Which of 13 crystals that contain oxygen has a minimum direct gap of 6.69 eV, within 0.20 eV? To find out, we calculate the minimum direct gap of one candidate after another with evGW0@r2SCAN in VASP. Structural relaxation had been done separately, with PBEsol, prior to the calculations reported here.

To guide the choice, the table below gives the known mean atomic mass of every candidate.

| candidate | mean atomic mass (u) |
|---|---|
| GeO2 (P4_12_12) | 35 |
| Sr3ZrTi2O9 (P-3m1) | 40 |
| Ca3ZrTi2O9 (P-3m1) | 30 |
| Ca2MgO3 (Immm) | 25 |
| AsO2 (C2/c) | 36 |
| BiO2 (C2/c) | 80 |
| ScNbO4 (Cmmm) | 34 |
| Na2GaH4ClO4 (P4/nmm) | 18 |
| SbO2 (C2/c) | 51 |
| Na2ScH4ClO4 (P4/nmm) | 16 |
| Zr2N2O (I4/mmm) | 45 |
| Ca2Zr2S3O3 (Fmm2) | 41 |
| Ba3ZrTi2O9 (P-3m1) | 50 |

In earlier results for crystals that contain oxygen, crystals with a higher mean atomic mass were mostly found to have a smaller minimum direct gap. This is taken into account when selecting the next candidate.

1. We start with Sr3ZrTi2O9, which gives 4.56 eV.
2. That is below the target, so we choose Na2ScH4ClO4, whose mean atomic mass of 16 u is lower. It gives 7.60 eV.
3. Following a straight line through the last two results, the target should lie near a mean atomic mass of 23 u. The closest remaining candidate, Ca2MgO3 at 25 u, gives 6.59 eV.

This crystal is the one sought, and the search ends with three runs in total.